**Matching a wanted mean nearest-neighbour distance for BP (zinc blende) by adjusting the share of P replaced by Sb**

We want the share of P replaced by Sb at which BP (zinc blende) has a mean nearest-neighbour distance of 2.0815 Å, to within 0.0080 Å. The runs use PBE+D3(BJ) in GPAW 26.7.0. The available settings are 0, 25, 50, 75 and 100 %. There are no runs at any other setting.

The first run is at 0 % and gives 1.9531 Å. Too low at an extreme setting means the search can only move one way. The next run uses 25 % and returns 2.0101 Å. Draw a straight line through the last two points: it hits the target near 56 %. We take 50 %, the closest setting, and get 2.0584 Å. The last step helped but fell short, so 100 % next. It gives 2.2560 Å. The results at 50 % and 100 % bracket the target. We try 75 %, which lies between them: 2.0988 Å. 50 % and 75 % are neighbouring settings, and the target of 2.0815 Å lies between their results. Neither result is within the tolerance, so no setting qualifies. The closest is 75 %, at 2.0988 Å. A straight line between the two results reaches 2.0815 Å at about 64 %.